The question here is at which pressure the volume per atom of Ba2CuSe3 (P-6) comes to 35.1 Å³, to within 0.3 Å³. Calculations with PET-MAD-S 1.6 in UPET 0.3.1 are used to find it. Only the following settings can be computed: 0, 1.5, 3 and 4.5 GPa.

Our starting point is 0 GPa. There the result is 39.3 Å³. We know that pressure lowers the volume per atom. With the current value too high, this points to 3 GPa as the next setting, and the run there gives 35.2 Å³. This is within the tolerance, so the search ends here.